The band gap of crystals that contain oxygen and the search for a prescribed value

One of 9 crystals that contain oxygen with a band gap of 4.12 eV, within a tolerance of 0.08 eV, is sought. The candidates are calculated in turn with BEEF-vdW, using VASP 6.6.1. Relaxation of the crystal structures had been carried out with HSE06 before the present calculations were made.

The mean atomic mass of each candidate is already known and is listed in the table below.

```
candidate	structure	mean atomic mass (u)
Ca2Ti2SO5	Fmm2	29
KNaNb2O6	P4/mmm	34
TiSiO4	P6_3mc	23
LaBiTeO2	I4mm	101
Ba3MoO6	C2/m	60
Ca2Ti2S5O	Fmm2	35
NaNbO3	cubic perovskite	33
Sr3SiO	Pnma	61
CaTiO3	I4/mcm	27
```

In earlier results for crystals that contain oxygen, the band gap mostly falls as the mean atomic mass rises, a higher mean atomic mass going with a smaller band gap. This trend guides the selection.

The first candidate is Ba3MoO6, for which a band gap of 2.13 eV is obtained.

To raise the result, a crystal with a lower mean atomic mass is required, and TiSiO4, with 23 u, is selected. It gives 4.15 eV.

Since this value lies within the tolerance, the crystal is identified as the one that was sought, two runs having been made in all.